We search 12 crystals of three elements for one whose effective hole mass equals 0.276 mₑ within 0.040 mₑ. Each candidate in turn gets a calculation with PBE+D3 in VASP 6.6.1.

Earlier calculations give the minimum direct gap of each candidate, as the following table lists.

```
candidate  structure  minimum direct gap (eV)
ZnCd3Se4       P-43m                     0.70
In4Se3S         P3m1                     0.38
Al2SeS         P-6m2                     2.35
CaMg4O5         Immm                     4.18
B2SbP            R3m                     1.48
Mg4ZnO5         Immm                     3.55
Al2SeS           R3m                     2.41
MgZnTe2         P3m1                     1.44
Sr2ZnP2         Ibam                     1.04
Na3IO          Pm-3m                     2.11
In2SeS         P-6m2                     0.45
BiHS          P4/nmm                     1.45
```

Among crystals of three elements, a larger minimum direct gap mostly goes with a larger effective hole mass, as earlier results show. The search uses this to choose its candidates.

The first candidate, In2SeS, gives 0.171 mₑ. The value falls short, so the search moves to a larger minimum direct gap. ZnCd3Se4, at 0.70 eV, returns 0.172 mₑ. Too low, so we pick a crystal with a larger minimum direct gap, namely MgZnTe2 at 1.44 eV. It yields 0.309 mₑ. This value meets the target of 0.276 mₑ, so the search has found its crystal.